Finding the pressure that gives MgB2 (P6/mmm) a target basal-plane Drude plasma energy

Here I determine, with LDA calculations in VASP 6.6.1, the pressure at which MgB2 (P6/mmm) has a basal-plane Drude plasma energy of 7.339 eV within 0.010 eV. I can give results for 0, 5, 10 and 20 GPa only, since these are the settings at which runs are possible.

The first run, at 5 GPa, gives 7.425 eV. As the value is too high and one run leaves the direction open, my second run is at 20 GPa, with 7.627 eV.

Drawing a straight line through the last two results, I expect the target at about -1.4 GPa. At 0 GPa, the nearest setting, I get 7.332 eV. This result is within the tolerance, which ends the search after three runs.